The band gap of AlI3 (single layer) should reach 2.55 eV within 0.01 eV. The biaxial strain in its plane is varied to find the point. Method: WC, program: FLEUR. Geometry relaxation was done separately, using r2SCAN. Calculations can be done for 0, +1, +2 and +3 % and for no other settings.

First setting 0 %. The value comes out as 2.44 eV.

An extreme setting was used for the first run. The value it gave was too low. The search can only move one way from there. +2 % came next. It gave 2.53 eV.

The last step went the right way but not far enough. The next run is at +3 %. It gives 2.55 eV.

The value is within the tolerance. The target was 2.55 eV. Runs made: three runs.